**The density of CuAu (P4/mmm) as a function of pressure: locating a target value**

Using PBEsol in VASP, we search for the pressure at which the density of CuAu (P4/mmm) equals 15.9 g/cm³, give or take 0.1 g/cm³. Since calculations could be done at 0, 3, 6, 9 and 12 GPa only, the question must be answered among these values.

At 0 GPa, the starting point, the result is 15.2 g/cm³.
6 GPa is the next choice: the value is too low, and pressure raises the density. It yields 15.7 g/cm³.
From a straight line through the two latest points, the target should lie at roughly 8.4 GPa. A run at 9 GPa, the nearest setting to this, yields 15.9 g/cm³.
This is within the tolerance, so the search ends here.